Finding a target density among crystals that contain silicon

Using r2SCAN in the unnamed plane-wave code, we calculate the density of candidates from a set of 11 crystals that contain silicon, one at a time, until one lies within 0.2 g/cm³ of 6.8 g/cm³.

We already know the mean atomic mass of all candidates. Here it is:

| candidate | structure | mean atomic mass (u) |
|---|---|---|
| HfTi3Si3Ge | Pm | 59.87 |
| PdPtSi2 | Pmc2_1 | 89.42 |
| VCo2SiGe | Cmcm | 53.90 |
| CoSi | P2_13 | 43.51 |
| SiGeSnCO8 | Imm2 | 29.95 |
| ZrNi6Si3Ge3 | P-6m2 | 57.35 |
| Co4PtSi10 | C2/m | 47.44 |
| Ni3PtSi4 | Pm | 60.44 |
| ZnAl2SiO6 | P4/mmm | 24.34 |
| TiNi6Ir2Si3 | Pm | 72.39 |
| PdPt3Si2Ge2 | Pm | 111.64 |

For crystals that contain silicon, earlier results suggest that the mean atomic mass and the density rise together: a higher mean atomic mass mostly means a higher density. The choice of candidate follows this rule.

1. Our first candidate, ZnAl2SiO6, gives a density of 4.2 g/cm³.
2. We are below the target. The next crystal, VCo2SiGe, has a higher mean atomic mass (53.90 u) and gives 6.8 g/cm³.

With this result, the crystal we were after has been found.